# Finding the biaxial strain in the (100) plane that gives Li4HN (I4_1/a) a chosen volume per atom

At what biaxial strain in the (100) plane does the volume per atom of Li4HN (I4_1/a) come to 9.341 Å³, give or take 0.030 Å³? This search answers the question with PBEsol calculations run in the unnamed plane-wave code. Runs are available at -2, -1, 0, +1 and +2 % and at no other settings.

The search opens with a run at 0 %, which gives 9.464 Å³.

The value obtained so far is too high. Since stretching a crystal usually gives it more volume, the next run uses -1 %, which gives 9.417 Å³.

At -2 %, the available setting closest to the linear estimate of -2.6 % from the last two runs, the result is 9.288 Å³.

The target of 9.341 Å³ is bracketed by the results of the adjacent settings -2 % and -1 %, and neither result lies within the tolerance. This ends the search without a match. The best available is -2 %, with 9.288 Å³, while a straight line between the two results gives about -1.6 % as the setting that would reach the target.